# Which of the crystals of space group R-3m has the wanted elastic constant C13

Here the candidates are 13 crystals of space group R-3m, and the target is an elastic constant C13 of 89 GPa within 3 GPa. We compute it with PET-MAD-S 1.6+D3(BJ) in UPET 0.3.1 for one crystal at a time.

The volume per atom of every candidate is already known from previous calculations. The values are collected here:

```
candidate   volume per atom (Å³)
B6Sb                       10.14
V3Al3N8                     9.55
RbYF4                      16.74
RbLaF4                     18.72
LiSbBr4                    26.44
MgCl2                      22.14
MgBr2                      26.48
KYS2                       25.42
LiAsBr4                    23.93
Sc2Al2GaN5                  9.54
Sc3Al4InN8                  9.77
MgI2                       33.90
SrPbI2F2                   28.64
```

Previous results for crystals of space group R-3m indicate that the elastic constant C13 is mostly lower when the volume per atom is larger. That helps us choose among the candidates.

Starting with LiSbBr4, we find an elastic constant C13 of 29 GPa.

As the value falls short of the target, the next candidate is chosen with a smaller volume per atom. This is B6Sb (10.14 Å³), which yields 51 GPa.

The result is below target, so Sc2Al2GaN5, with a smaller volume per atom of 9.54 Å³, is next. It gives 88 GPa.

The search ends here, since this is the crystal we wanted.